Goal: among 16 crystals that contain hafnium, find one with a mean nearest-neighbour distance of 2.69 Å within 0.03 Å. Each candidate is calculated in turn with PBEsol using SIESTA 5.4.2.

Each candidate's mean atomic mass is known in advance and listed below.

```json
[
  {"candidate": "Hf2GeO6 (C222)", "mean atomic mass (u)": 58.4},
  {"candidate": "HfMo3N4 (P-6m2)", "mean atomic mass (u)": 65.3},
  {"candidate": "BaHfSO2 (P4/mmm)", "mean atomic mass (u)": 76.0},
  {"candidate": "HfAlPd2 (P4/mmm)", "mean atomic mass (u)": 104.6},
  {"candidate": "Zr2HfTiO8 (P1)", "mean atomic mass (u)": 44.7},
  {"candidate": "HfTi2NbSi8 (Amm2)", "mean atomic mass (u)": 49.3},
  {"candidate": "HfTa2VSi4 (Pmm2)", "mean atomic mass (u)": 88.0},
  {"candidate": "HfNb2WN4 (P-6m2)", "mean atomic mass (u)": 75.5},
  {"candidate": "Hf2NiPtSi4 (Pm)", "mean atomic mass (u)": 90.4},
  {"candidate": "HfMoPC (P3m1)", "mean atomic mass (u)": 79.4},
  {"candidate": "HfSnO4 (Pmmm)", "mean atomic mass (u)": 60.2},
  {"candidate": "Ca3Hf3Sn2C2 (P-4m2)", "mean atomic mass (u)": 91.7},
  {"candidate": "HfNbAs4 (Cm)", "mean atomic mass (u)": 95.2},
  {"candidate": "HfZnSb2 (R3m)", "mean atomic mass (u)": 121.8},
  {"candidate": "Hf2Au (I4/mmm)", "mean atomic mass (u)": 184.7},
  {"candidate": "ZrHfCu2Si4 (P4mm)", "mean atomic mass (u)": 63.6}
]
```

For crystals that contain hafnium, a higher mean atomic mass has mostly gone with a larger mean nearest-neighbour distance in earlier results. The choice is guided by that.

1. For HfMo3N4, the first candidate, the mean nearest-neighbour distance is 2.15 Å.
2. Since the result falls short of the target, HfZnSb2 follows, with a higher mean atomic mass of 121.8 u, and yields 2.69 Å.

This crystal is the one sought, matching 2.69 Å. The search ends after two runs.